## Finding the right density of states near the Fermi level among films that contain nitrogen

This section looks for a crystal among 16 films that contain nitrogen whose density of states near the Fermi level is 1.17 states/eV per atom, give or take 0.01 states/eV per atom. Candidates are calculated one by one with PBE in CP2K. Each candidate's mean nearest-neighbour distance has been calculated before, and the values are gathered here.

| candidate | crystal structure | film | mean nearest-neighbour distance (Å) |
|---|---|---|---|
| HfTi2N3(001) | Immm | 4.6 Å | 2.12 |
| V2N(110) | I4_1/amd | 4.2 Å | 1.90 |
| HfTiN2(110) | P4/mmm | 6.5 Å | 2.14 |
| Ti2NbN3(010) | Immm | 4.3 Å | 2.11 |
| HfNb2N3(11-20) | – | 9 Å, Hf at the surface | 2.16 |
| InN(110) | rock salt | 6.6 Å | 2.24 |
| HfN(001) | rock salt | 9.1 Å | 2.19 |
| TaN(11-20) | WC type | 10.2 Å | 2.16 |
| TiN(110) | rock salt | 4.5 Å | 2.06 |
| TaWN2(010) | Pmc2_1 | 11.7 Å | 2.16 |
| TiMoN2(11-20) | P-6m2 | 8.7 Å | 2.06 |
| NbN(10-10) | NiAs type | 10.2 Å | 2.17 |
| NbVN2(11-20) | P3m1 | 4.7 Å | 1.90 |
| Ta2WPN2(10-10) | – | 9 Å, P at the surface | 2.14 |
| ZrTiNb2N4(010) | C2/m | 7.8 Å | 2.08 |
| Zr2HfCN2(001) | Immm | 9.8 Å | 2.23 |

For films that contain nitrogen, a larger mean nearest-neighbour distance has mostly gone along with a lower density of states near the Fermi level in earlier results. That trend guides which candidate to try.

We begin with TaWN2(010), whose density of states near the Fermi level comes out as 0.36 states/eV per atom.

That is too low, so we turn to a crystal with a smaller mean nearest-neighbour distance: V2N(110), whose mean nearest-neighbour distance is 1.90 Å. It gives 1.17 states/eV per atom.

That settles it: this is the crystal the search set out to find.